We want to find the pressure at which ScInN2 (R-3m) has a density of 6.44 g/cm³, within 0.01 g/cm³. To find it, we use calculations with PBE, carried out in the unnamed plane-wave code. Calculations are available only at the following settings: 0, 2, 4, 6 and 8 GPa.

Our starting point is 0 GPa, which gives 6.37 g/cm³. The value so far is too low. Since pressure raises the density, the next setting should lie on the side this indicates, so we try 2 GPa. It gives 6.44 g/cm³. The result lies within the tolerance, so no further runs are needed.